# Finding a wanted density among crystals that contain nitrogen

Which of 10 crystals that contain nitrogen has a density of 10.29 g/cm³, within 0.20 g/cm³? You calculate the density for one candidate at a time with optB86b-vdW in VASP 6.6.1.

You start from the known mean atomic masses of the candidates, listed below.

| candidate | structure | mean atomic mass (u) |
|---|---|---|
| YScN2 | P4/mmm | 40.47 |
| HfTi2TaN4 | Pmm2 | 63.90 |
| Ti2VCN2 | I4/mmm | 31.12 |
| Nb3CN2 | Amm2 | 53.12 |
| Si2GeSnN4 | I-4 | 37.94 |
| TaNb4N5 | C2/m | 62.26 |
| Ta2VN3 | R32 | 75.81 |
| HfTi2VN4 | Pmm2 | 47.65 |
| Nb5C2N3 | P-6m2 | 53.06 |
| Zr5C2N3 | P-6m2 | 52.22 |

We pick candidates with a simple rule that holds for crystals that contain nitrogen: a higher mean atomic mass usually comes with a higher density.

1. The search begins with Ti2VCN2. The calculation yields a density of 5.55 g/cm³.
2. Too low, so you choose Nb3CN2, whose mean atomic mass is higher at 53.12 u. The calculation gives 7.42 g/cm³.
3. The result lies below the target. You move to a higher mean atomic mass and pick HfTi2TaN4 (63.90 u), which yields 10.28 g/cm³.

That matches the target of 10.29 g/cm³, and the search ends after three runs.